Which of 11 films that contain calcium has an ionisation energy of 3.770 eV within 0.200 eV? To answer this, the ionisation energy was calculated candidate by candidate using r2SCAN in the unnamed plane-wave code. The table below lists the band gap of each candidate as known from earlier calculations.

| candidate | crystal structure | film | band gap (eV) |
|---|---|---|---|
| CaO2(010) | C2/c | 5.3 Å | 2.10 |
| Sr4Ca6S5F10(11-20) | – | 10 Å, Sr at the surface | 3.22 |
| Ca2PN3(001) | Cmce | 16.8 Å | 2.97 |
| CaBr2(001) | rutile | 8.8 Å | 5.05 |
| Ca3Br2F4(111) | – | 9 Å, Br at the surface | 4.83 |
| CaZnO2(11-20) | R-3m | 4.8 Å | 1.39 |
| Sr2Ca2Bi2O(100) | Imm2 | 4.8 Å | 0.81 |
| Ca2PtO4(100) | Pbam | 14.3 Å | 0.77 |
| CaCuP(11-20) | P6_3/mmc | 8.0 Å | 1.00 |
| BaSrCa2Sb2O(100) | I4mm | 4.8 Å | 0.96 |
| CaSnO3(10-11) | R-3 | 13.6 Å | 2.72 |

The choice of candidates relied on earlier results for films that contain calcium, in which the ionisation energy is mostly higher where the band gap is larger.

Starting with CaZnO2(11-20), the ionisation energy comes out as 4.027 eV. This is above the target, so a crystal with a smaller band gap was chosen next: CaCuP(11-20), whose band gap is 1.00 eV. It gives 3.688 eV. With this result within the tolerance, the search is complete. It required two runs.